This work finds, by PBE calculations with VASP, the biaxial strain in the (001) plane for which the volume per atom of ScCu2 (I4/mmm) equals 15.269 Å³ to within 0.030 Å³. Runs are available at -1.6, -0.8, 0, +0.8 and +1.6 % and at no intermediate values.

We start at +0.8 % and obtain 15.457 Å³. Physical reasoning sets the next step: stretching a crystal usually gives it more volume. As the value is too high, the search continues at -0.8 % and obtains 15.199 Å³. The linear estimate from the last two runs is about -0.37 %. At 0 %, nearest to it, the result is 15.324 Å³. The search ends without a match. Results for -0.8 % and 0 %, which are adjacent settings, bracket the target of 15.269 Å³, but both fall outside the tolerance. Of the two, 0 % comes closest at 15.324 Å³. Linear interpolation places the target near -0.35 %.